This section finds the strain along [11-20] under uniaxial stress that gives GeSn4Se5S5 (P3m1) a mean nearest-neighbour distance of 2.603 Å. The tolerance is 0.001 Å. PBE+D3(BJ) calculations in VASP 6.6.1 are used. The available settings are -3, -2, -1 and 0 %. No other settings can be run.

At 0 %, the first run gives 2.619 Å. The value so far is too high. Since stretching a crystal usually moves its atoms apart, the next setting is -1 %. It gives 2.611 Å. A straight line through the last two runs reaches the target at about -2.0 %. The nearest available setting is -2 %. It gives 2.603 Å. That is close enough to 2.603 Å. No further runs are needed.